This section determines the biaxial strain in the (001) plane at which V3B4 (Immm) has a strain normal to the plane of 0.337 %, within 0.060 %, using optB88-vdW in VASP 6.6.1. For this search, the permitted settings are -1.6, -0.8, +0.8 and +1.6 % and no others.

A first run at +0.8 % results in -0.296 %.

So far the value is too low. Since a crystal that is stretched in a plane usually gets thinner across it, the next setting lies on the side that corrects this, and -0.8 % gives 0.308 %. Since the result falls within the tolerance of the target, the search ends.